# Looking through crystals that contain magnesium for a target Young's modulus

This search goes through 11 crystals that contain magnesium, calculating one Young's modulus at a time with PBE+D3(BJ) in the unnamed plane-wave code, until one comes within 8.00 GPa of 97.91 GPa.

For each candidate we already have the mean nearest-neighbour distance from previous calculations:

| candidate | structure | mean nearest-neighbour distance (Å) |
|---|---|---|
| Ca3MgCl8 | C2/m | 2.6105 |
| Mg2ZnSi3N6 | Cm | 1.7792 |
| MgCdH4O4 | C2/m | 1.2157 |
| MgCl2 | CdI2 type | 2.5041 |
| MgCdPI | P3m1 | 2.5596 |
| Mg2ZnCdCl8 | P-1 | 2.5057 |
| MgCdCl4 | C2/m | 2.5418 |
| CaMg3Cl8 | C2/m | 2.5326 |
| MgCdI4 | C2/m | 2.9350 |
| MgCl2 | R-3m | 2.5043 |
| MgZn2Si3N6 | Cm | 1.7781 |

Among crystals that contain magnesium, earlier results suggest that the Young's modulus is mostly lower when the mean nearest-neighbour distance is larger. The search makes use of this trend.

1. First, we calculate MgCl2 (R-3m). The result is 31.30 GPa.
2. The value lies below the target. We therefore choose a crystal with a smaller mean nearest-neighbour distance, namely MgZn2Si3N6 (1.7781 Å), which gives 231.29 GPa.
3. Too high. The next choice is MgCl2 (CdI2 type), with a larger mean nearest-neighbour distance of 2.5041 Å, and it yields 31.42 GPa.
4. The value falls short of the target, so we go to a smaller mean nearest-neighbour distance. For Mg2ZnSi3N6 (mean nearest-neighbour distance 1.7792 Å), the result is 222.18 GPa.

The search ends without finding the crystal. As the rule guiding the search and the results so far suggest, its mean nearest-neighbour distance should be between 1.7792 Å and 2.5041 Å. No candidate that has not yet been tried lies in this interval. Of the crystals computed, MgCl2 (CdI2 type) gave the closest value, 31.42 GPa.